Search across 12 crystals of four elements. Target minimum direct gap: 1.31 eV ± 0.06 eV. Each candidate is run with PBEsol+D3(BJ) in GPAW. The crystal structures used here had been relaxed with r2SCAN.

The table lists the known mean atomic mass of each candidate.

```json
[
  {"candidate": "AlGaInN3 (P2_1)", "mean atomic mass (u)": 42.26},
  {"candidate": "Al4SbAs2P (P-42m)", "mean atomic mass (u)": 51.31},
  {"candidate": "Mg3Zn2CdSe6 (P3m1)", "mean atomic mass (u)": 65.83},
  {"candidate": "Ag6SbPTe6 (R3m)", "mean atomic mass (u)": 111.83},
  {"candidate": "AlGaIn2As4 (P-42m)", "mean atomic mass (u)": 78.25},
  {"candidate": "ZnCd5SeS5 (P31m)", "mean atomic mass (u)": 72.23},
  {"candidate": "GaAgHg2S4 (Pmn2_1)", "mean atomic mass (u)": 88.38},
  {"candidate": "CaZn2CdO4 (P3m1)", "mean atomic mass (u)": 43.41},
  {"candidate": "CdCu2SiSe4 (I-42m)", "mean atomic mass (u)": 72.93},
  {"candidate": "Na2SrPbS4 (I-42m)", "mean atomic mass (u)": 58.63},
  {"candidate": "AlGa2As2P (Cm)", "mean atomic mass (u)": 57.87},
  {"candidate": "BaSrHN (Cm)", "mean atomic mass (u)": 59.99}
]
```

For crystals of four elements, a higher mean atomic mass has mostly gone with a smaller minimum direct gap in earlier results. That trend steers the selection. Starting point AlGaInN3, result 1.70 eV. Result too high. Next candidate AlGa2As2P, mean atomic mass 57.87 u, higher than before. Result 1.29 eV. This crystal is the one the search was looking for.